Among 12 crystals that contain germanium, one with a band gap of 1.921 eV is wanted. Results within 0.200 eV count as a match. The band gap comes from LDA calculations in GPAW, done for one candidate after another. Before these calculations, all structures were relaxed with PBEsol.

The mean atomic mass does not need to be calculated. The table lists it for every candidate.

| candidate | structure | mean atomic mass (u) |
|---|---|---|
| CaLi2GeO4 | I-42m | 23.82 |
| Ca2TiGeN4 | I-4 | 32.09 |
| CoNiSi2Ge2 | R-3m | 53.18 |
| Ti3Co2PtSi2Ge | Amm2 | 65.04 |
| Ge3N4 | I-43d | 39.13 |
| TiPtSiGe | Pm | 85.92 |
| Zn4Si2GeSnO12 | R3 | 35.05 |
| ZrHfGe2O6 | Pmm2 | 51.10 |
| MgAg2GeTeS3 | Cc | 67.06 |
| GeSn3O8 | P2 | 46.40 |
| SiGeO4 | P2 | 27.45 |
| NiPt3Si3Ge | Pm | 100.10 |

Earlier results for crystals that contain germanium show a trend. Those with a higher mean atomic mass mostly have a smaller band gap. We use this to guide the choice.

For the first run, I chose GeSn3O8. Its calculated band gap is 1.205 eV. Since the value is too low, the search moves to a lower mean atomic mass. The next candidate is Zn4Si2GeSnO12, with 35.05 u. It gives 2.570 eV. The last two results define a straight line. On this line, the target lies at a mean atomic mass of about 40.45 u. The next candidate is Ge3N4, with 39.13 u. It gives 1.944 eV. The result lies within the tolerance. This crystal is the answer, found after three runs.